Calculations with optB88-vdW in SIESTA 5.4.2, done for one candidate at a time, are used to find which of 10 crystals that contain phosphorus has a longitudinal speed of sound of 5.00 km/s, within 0.10 km/s.

For each candidate, earlier calculations provide the volume per atom:

| candidate | structure | volume per atom (Å³) |
|---|---|---|
| InBSbP | R3m | 22.78 |
| InP | zinc blende | 26.86 |
| GaInSbP | R3m | 28.53 |
| CdPbP2 | I-42d | 28.36 |
| B2PN | P-4m2 | 8.95 |
| Y2PN | P4/mmm | 18.99 |
| Cd2SnPbP4 | I-4 | 27.53 |
| CaCdPF | P4/nmm | 18.60 |
| GaBAsP | R3m | 17.78 |
| NbP | I4_1md | 16.25 |

Among crystals that contain phosphorus, a larger volume per atom has mostly gone with a lower longitudinal speed of sound in earlier results, and the search uses this as a guide.

The first candidate is GaInSbP, with a longitudinal speed of sound of 4.27 km/s.

For Cd2SnPbP4, chosen for its smaller volume per atom of 27.53 Å³ after a result that was too low, the calculation gives 4.02 km/s.

The result for Cd2SnPbP4 moved away from the target, against the rule of thumb, so the volume per atom is not all that counts. The search continues. With the value below the target, InP is tried next for its smaller volume per atom of 26.86 Å³. The result is 4.72 km/s.

This is too low, so a crystal with a smaller volume per atom comes next: InBSbP, whose volume per atom is 22.78 Å³. It gives 4.95 km/s.

That is close enough to 5.00 km/s, so the search stops after four runs.